Search for NbN (WC type): at what biaxial strain in the (0001) plane is the volume per atom equal to 11.074 Å³, within 0.030 Å³? Each run is a rev-vdW-DF2 calculation in Quantum ESPRESSO 7.5. Runs are available only at 0, +0.75, +1.5 and +2.25 %.

Starting at 0 % gives 10.859 Å³. So far the value is too low. The search moves to +1.5 % because stretching a crystal usually gives it more volume. Result: 11.129 Å³. Since the target falls between the runs at 0 % and +1.5 %, +0.75 % is tried next. It gives 10.992 Å³. No setting meets the target. The target of 11.074 Å³ lies between the results for +0.75 % and +1.5 %, but neither is within the tolerance. The closest is +1.5 %, with 11.129 Å³. A straight line between the two results reaches 11.074 Å³ at about +1.20 %.